### Screening crystals that contain lead for a chosen mean nearest-neighbour distance

We search 8 crystals that contain lead for one with a mean nearest-neighbour distance of 2.54 Å, within 0.02 Å. Each candidate is calculated separately with PBE in VASP.

For all candidates, the mean atomic mass is known in advance:

| candidate | structure | mean atomic mass (u) |
|---|---|---|
| TiPbSO2 | P4/mmm | 64 |
| SiGe6Pb | Amm2 | 84 |
| Ge13Pb3 | P3m1 | 98 |
| CsPbI3 | Pnma | 144 |
| YAgPb | P-62m | 135 |
| Pb4TeS3 | Cc | 132 |
| Zn3Sn2PbP6 | P-4m2 | 69 |
| BaPbBr2F2 | R-3m | 90 |

Earlier results show a trend for crystals that contain lead. A higher mean atomic mass usually comes with a larger mean nearest-neighbour distance. We choose candidates with this in mind. We calculate TiPbSO2 first and get 2.25 Å. Too low. Next is BaPbBr2F2, whose mean atomic mass is higher, at 90 u. The result is 2.90 Å. A line through the last two points suggests a mean atomic mass of roughly 76 u. Among those left, Zn3Sn2PbP6 is closest at 69 u and gives 2.44 Å. Since the result is too low, the next candidate has a higher mean atomic mass: SiGe6Pb, at 84 u, giving 2.52 Å. The result meets the target of 2.54 Å, so this is our crystal.